Calculations with PET-OMat-S in UPET 0.3.1 are used to find, among 11 crystals that contain scandium, one with a Young's modulus of 91.10 GPa within 10.00 GPa. Each calculation treats a single candidate. Earlier calculations provide the formation energy for all candidates. These values are collected below.

\begin{tabular}{lr}
\hline
candidate & formation energy (eV/atom) \\
\hline
LuSc2N3 (P-3m1) & -1.94 \\
Sc2AgAsSe2 (I-4m2) & -0.94 \\
Y2Sc5N7 (R-3m) & -1.88 \\
Sc3MoN (Pm-3m) & -0.54 \\
ScHfCo2 (Pm-3m) & -0.41 \\
ScNbSi2 (Amm2) & -0.38 \\
MgSc2N (P6\_3/mmc) & -0.99 \\
ScAlBr6 (R-3) & -1.44 \\
Sc5In2N7 (C2/m) & -1.31 \\
ScVHg (I4mm) & 0.11 \\
YSc8AlGa2N12 (C2/m) & -1.51 \\
\hline
\end{tabular}

Earlier results for crystals that contain scandium show that those with a higher formation energy mostly have a lower Young's modulus. This guides the choice of the next candidate.

The first calculation, for YSc8AlGa2N12, yields a Young's modulus of 319.75 GPa. This is too high, so a crystal with a higher formation energy is taken next: ScHfCo2, with a formation energy of -0.41 eV/atom. It gives 155.21 GPa. A straight line through the two latest results reaches the target at a formation energy near 0.02 eV/atom. With 0.11 eV/atom, ScVHg is the nearest remaining candidate and gives 88.65 GPa. This is the crystal that was looked for, and the search stops here.